# A search over biaxial strain in the (0001) plane for a chosen strain normal to the plane of RbLaAsCl (R3m)

The aim was to find the biaxial strain in the (0001) plane at which the strain normal to the plane of RbLaAsCl (R3m) reached -0.444 %, within 0.080 %. This was done with SevenNet-0 calculations in SevenNet. Runs could be performed only at -1, -0.5, +0.5 and +1 %.

The search began at -1 %, which gave 0.791 %. At this stage the result was too high. It is known that a crystal that is stretched in a plane usually gets thinner across it, so the search moved to -0.5 %. There the value was 0.384 %. Drawing a straight line through the last two results placed the target near +0.52 %. The closest setting available was +0.5 %, and it gave -0.390 %. This was within the tolerance, and the search ended there.